**Finding the biaxial strain in the (010) plane at which Ag2PdO2 (Immm) reaches a target in-plane stress**

Find the biaxial strain in the (010) plane at which Ag2PdO2 (Immm) has an in-plane stress of 1.5 GPa, within 0.3 GPa. The runs use PBEsol in VASP. Only the settings -2, -1, +1 and +2 % can be used for runs.

We begin at -1 % and obtain -1.5 GPa. The value is too low. We know that more stretching needs more tensile stress, so +2 % is the setting to try, and it yields 2.4 GPa. A straight line through the last two runs reaches the target at about +1.3 %. The nearest available setting is +1 %, which gives 1.3 GPa. This lies within the tolerance, so the search ends after three runs.